Screening crystals that contain lithium by band gap

We searched 9 crystals that contain lithium for one with a band gap of 7.39 eV, within 0.30 eV, computing the band gap of each candidate in turn with G0W0@LDA in ABINIT 10.8.3. The geometries used here come from earlier relaxations with PBEsol.

We already had the mean atomic mass of each candidate, listed here.

```
candidate                  mean atomic mass (u)
LiCl (rock salt)                          21.20
Li3Bi (Fm-3m)                             57.45
LiF (rock salt)                           12.97
LiI (rock salt)                           66.92
LiZnAs (half-Heusler)                     49.08
LiTaO3 (cubic perovskite)                 47.18
LiZnN (half-Heusler)                      28.78
NaLiS (P4/nmm)                            20.66
KLiS (P4/nmm)                             26.03
```

Among crystals that contain lithium, a higher mean atomic mass has mostly gone with a smaller band gap in earlier results, and this guides which candidate to try. We started with KLiS, which gives 4.96 eV. The result is under the target, so the next choice was LiF, with its lower mean atomic mass of 12.97 u. It gives 13.99 eV. Joining the last two results by a straight line suggests a mean atomic mass of roughly 22.52 u. The closest remaining candidate is LiCl, at 21.20 u, which yields 9.22 eV. Taken together, the results so far and the rule guiding the search place the wanted crystal at a mean atomic mass between 21.20 u and 26.03 u, but none of the remaining untried candidates falls in that range. The closest result was that of LiCl, at 9.22 eV, so the search ends here after three runs without a match.